Here I try to find, out of 13 crystals that contain manganese, one whose maximum atomic spin moment is 3.926 μB within 0.100 μB. Each candidate is calculated separately with PBEsol in Quantum ESPRESSO. Earlier calculations provide the density of states near the Fermi level for each candidate, as follows.

\begin{tabular}{lrr}
\hline
candidate & structure & DOS within 0.2 eV of the Fermi level (states/eV per atom) \\
\hline
Mn3InC & Pm-3m & 0.9 \\
Mn2Ni & P4/nmm & 1.3 \\
Mn2Ni3Pt3 & Pmmm & 1.0 \\
MnCoAs & Pmm2 & 0.6 \\
Mg4MnO5 & I4/mmm & 0.1 \\
Mn4Co2SiGe & P-4m2 & 0.8 \\
La2MnFeO6 & R-3 & 0.3 \\
Li2MgMnPd4 & R-3m & 0.2 \\
Mn3MoGe4 & R3 & 0.7 \\
SrMn2O3 & Cmmm & 0.4 \\
TaMnB2 & Amm2 & 0.5 \\
MnCo2NiB4 & Pm & 0.4 \\
Mn3In2Co3N2 & Pmmm & 1.0 \\
\hline
\end{tabular}

Among crystals that contain manganese, those with a higher density of states near the Fermi level have mostly shown a smaller maximum atomic spin moment in earlier results. I relied on this when selecting candidates.

My first calculation is for Li2MgMnPd4 and gives 3.800 μB. The result is too low. I move to a lower density of states near the Fermi level and try Mg4MnO5 (0.1 states/eV per atom), which gives 3.877 μB. This is the crystal I was looking for.